## Selecting from crystals of space group R-3 by formation energy

PBE+D3 calculations in SIESTA, one candidate at a time, are used to find which of 8 crystals of space group R-3 reaches a formation energy of −2.47 eV/atom within 0.04 eV/atom.

Each candidate's mean nearest-neighbour distance, taken from earlier calculations, is listed in the table.

```
candidate,mean nearest-neighbour distance (Å)
BiI3,3.104
ZnSnO3,2.055
SiSnPb2O6,2.025
AlGaO3,1.896
AsI3,2.862
PI3,2.713
SbI3,3.039
LiBiO3,2.117
```

Earlier results show that crystals of space group R-3 with a larger mean nearest-neighbour distance mostly have a higher formation energy. The selection follows this trend. We start with ZnSnO3, whose formation energy comes out as −1.57 eV/atom. Since the value lies above the target, we turn to AlGaO3, whose mean nearest-neighbour distance is smaller at 1.896 Å. It gives −2.46 eV/atom. With this result, the crystal matching −2.47 eV/atom is found.